The aim is to find the thickness of a film with (010) faces at which MgGeN2 (Pna2_1) attains an electron affinity of 3.366 eV, to within 0.008 eV. Calculations with PBEsol in VASP 6.6.1 provide the answer. We restrict the runs to 6.6, 9.9, 13.2 and 16.6 Å, and no intermediate settings are computed.

The first run, at 16.6 Å, gives 3.274 eV.
The initial run, at the extreme setting, undershoots. Since nothing lies further out, the search continues inward with 13.2 Å, which returns 3.307 eV.
A further step in the same direction, to 9.9 Å, follows and gives 3.364 eV.
With this result inside the tolerance, the search concludes.